**Matching a set mean nearest-neighbour distance within crystals of two elements**

This section looks for a crystal among 14 crystals of two elements whose mean nearest-neighbour distance is 2.387 Å, within 0.040 Å. Candidates are calculated one after another with PBEsol in SIESTA.

The following table lists the known mean atomic mass of each candidate.

```
candidate            mean atomic mass (u)
PbS (rock salt)                    119.63
NiCu3 (Cmmm)                        62.33
CoPd (R-3m)                         82.68
LiPb (WC type)                     107.07
InS (rock salt)                     73.44
KS (NiAs type)                      35.58
FeBi (Cmcm)                        132.41
Mo2B (I4/mcm)                       67.57
RhO2 (rutile)                       44.97
InP (I4/mcm)                        72.90
PdSb4 (Ccce)                       118.69
Si2C (I-4m2)                        22.73
CrGa4 (Im-3m)                       66.18
Li2S (antifluorite)                 15.31
```

For crystals of two elements, earlier results suggest that the mean nearest-neighbour distance is mostly larger where the mean atomic mass is higher. Candidates are chosen with this in mind.

The search begins with LiPb, which gives 3.044 Å.

The result exceeds the target. Moving to a lower mean atomic mass, the next candidate is RhO2 (44.97 u), which gives 1.940 Å.

A linear estimate from the last two results gives a mean atomic mass of about 70.11 u. With 67.57 u, Mo2B is the closest of the remaining crystals, and it yields 2.365 Å.

That makes it the crystal sought, and the search stops after three runs.